For Mo (bcc), a basal-plane product of resistivity and mean free path of 5.940 ×10⁻¹⁶ Ω m² is wanted, within 0.020 ×10⁻¹⁶ Ω m². The biaxial strain in the (001) plane that gives it is found from PW91 calculations in VASP. Calculations can be carried out at -1.6, -0.8, +0.8 and +1.6 %, and at no other settings.

The first run is made at +0.8 %. It gives 6.134 ×10⁻¹⁶ Ω m². The value is too high. Which way to go cannot be told from one run. A second run at -1.6 % gives 5.834 ×10⁻¹⁶ Ω m².

A straight line through the last two runs reaches the target at about -0.75 %. The nearest available setting is -0.8 %. It gives 5.931 ×10⁻¹⁶ Ω m². This lies within the tolerance of the target. The search is finished after three runs.

For reference, the runs are tabulated below in the sequence in which they were performed.

| strain (%) | basal-plane product of resistivity and mean free path (×10⁻¹⁶ Ω m²) |
|---|---|
| 0.8 | 6.134 |
| -1.6 | 5.834 |
| -0.8 | 5.931 |